### A target formation energy among crystals that contain zirconium

There are 11 crystals that contain zirconium to choose from, and the target is a formation energy of -0.80 eV/atom, within 0.10 eV/atom. Each candidate gets its own PBEsol calculation in Quantum ESPRESSO 7.5. The table below lists the mean atomic mass of each candidate, known beforehand.

```
candidate     structure  mean atomic mass (u)
ZrCdF6             R-3m                 39.70
ZrHfO4           I4_1md                 55.62
ZrSi4Ge5          I-4m2                 56.67
BaCa3Zr4O12       P-42m                 40.72
ZrTa2C3          I4/mmm                 81.53
ZrTi2O6              C2                 31.44
Zr2SiGeO8          Pmm2                 34.26
ZrTi2Ta2N5          R3m                 61.89
ZrZn2Cu4GeS8       Amm2                 50.33
Zr2Pd            I4/mmm                 96.29
ZrTiPb2O6          Amm2                 64.95
```

For crystals that contain zirconium, earlier calculations suggest that the formation energy is mostly higher when the mean atomic mass is higher. The choice of candidates follows that trend.

A calculation for ZrTiPb2O6 opens the search and yields -2.47 eV/atom. Since the value is below the target, Zr2Pd follows, its mean atomic mass of 96.29 u being higher. It returns -0.50 eV/atom. Above the target, then. Next in line is ZrTa2C3, chosen for its lower mean atomic mass of 81.53 u, and it gives -0.78 eV/atom. This is the crystal the search was looking for, found after three runs.